Searching among crystals that contain tin for a chosen formation energy

This search covers 10 crystals that contain tin. The aim is a formation energy of -1.856 eV/atom, within 0.090 eV/atom, calculated with SevenNet-l3i5 in SevenNet, one crystal after another. For each candidate, the volume per atom is already known from earlier calculations. The table collects these values.

| candidate | volume per atom (Å³) |
|---|---|
| SrAl2SnO6 (I-42m) | 10.61 |
| SnO2 (P6_3/mmc) | 29.81 |
| BaSrHfSnO6 (P4_2/m) | 14.34 |
| MgSnAs2 (P3m1) | 28.46 |
| Rh2Sn (Pnma) | 16.28 |
| FeSnPb (Ima2) | 20.97 |
| MgSn2O5 (Cmcm) | 13.53 |
| MgIr2Sn (Heusler) | 16.15 |
| Sr4Li4Al3Sn (P3m1) | 28.33 |
| MgZnGeSnO6 (R3) | 11.07 |

Within crystals that contain tin, earlier results show that a larger volume per atom mostly means a higher formation energy. The search relies on this rule for these crystals only.

We start with MgSnAs2 and get -0.278 eV/atom.

Too high. We pick Rh2Sn with a smaller volume per atom of 16.28 Å³ and obtain -0.394 eV/atom.

That is too high, so we move to a crystal with a smaller volume per atom: SrAl2SnO6, at 10.61 Å³. It gives -2.438 eV/atom.

The linear estimate from the last two results points to a volume per atom near 12.22 Å³. The closest remaining candidate is MgZnGeSnO6, at 11.07 Å³. Result: -1.814 eV/atom.

MgZnGeSnO6 yields -1.814 eV/atom, close enough to -1.856 eV/atom. Done after four runs.